The target was a band gap of 1.691 eV for ZnTe (wurtzite), with a tolerance of 0.005 eV, and the setting to find was the shear strain between [0001] and [1-100]. All runs used PBEsol+D3 in SIESTA. The calculations could only be run at 0, +1.12, +2.25 and +3.38 %.

The first run, at +2.25 %, gave 1.629 eV. The value was below the target, but a single run gave no direction, so I tried +1.12 % as well. That gave 1.662 eV. The last two runs, joined by a straight line, pointed to about +0.1 %. The closest setting I could use was 0 %, and it gave 1.693 eV. That matched the target of 1.691 eV within the tolerance, so I stopped.